Our aim was to identify, among 11 crystals that contain aluminium, a crystal with a minimum direct gap of 1.881 eV to within 0.100 eV. Each candidate's minimum direct gap was calculated in turn with PBEsol in VASP.

As a starting point, the mean nearest-neighbour distance of each candidate, obtained in earlier calculations, is given in the table below.

| candidate | mean nearest-neighbour distance (Å) |
|---|---|
| Al2GaInSe6 (Pm) | 2.399 |
| Al3InP4 (Amm2) | 2.385 |
| AlIn3As4 (P-43m) | 2.537 |
| Al3GaSb2As2 (Amm2) | 2.530 |
| RbKAl2Br8 (Cmmm) | 2.696 |
| Al2Au2SeS3 (C2) | 2.312 |
| Y6AlInN8 (C2/m) | 2.325 |
| LaAlO3 (P2_1/m) | 1.910 |
| AlGa4Sb5 (I-4m2) | 2.651 |
| LaLu2AlO6 (Pmn2_1) | 1.985 |
| BaTiAl2O6 (P2_1/m) | 1.858 |

Since earlier work on crystals that contain aluminium found that a larger mean nearest-neighbour distance usually accompanies a smaller minimum direct gap, the candidates were chosen with this in mind.

The search opened with Al3InP4, which gave 1.377 eV. With the value below the target, we moved to Al2Au2SeS3, whose mean nearest-neighbour distance of 2.312 Å is smaller, and found 1.863 eV. This is the crystal that was sought, so the search ended here after two runs.